The effective hole mass of YGaIn2N4 (Pm) depends on the strain along [001] under uniaxial stress. We look for the strain along [001] under uniaxial stress that gives 2.00 mₑ, within 0.02 mₑ. For this we run LDA calculations in GPAW 26.7.0. The atomic positions and cells had already been relaxed with r2SCAN. Settings in between cannot be run. The allowed settings are -2, -1, 0, +1 and +2 %.

We begin with 0 %. This gives 1.94 mₑ. This value is too low. One run does not show which way to go. So we make a second run at +1 %. It gives 1.88 mₑ.

Draw a straight line through the last two results. It meets the target near -1.0 %. The closest setting we can use is -1 %, which gives 2.03 mₑ. The settings -1 % and 0 % sit next to each other, and 2.00 mₑ lies between their results. The tolerance is not met by either. The nearest result is 2.03 mₑ, from -1 %. A straight line through both results crosses 2.00 mₑ at about -0.7 %.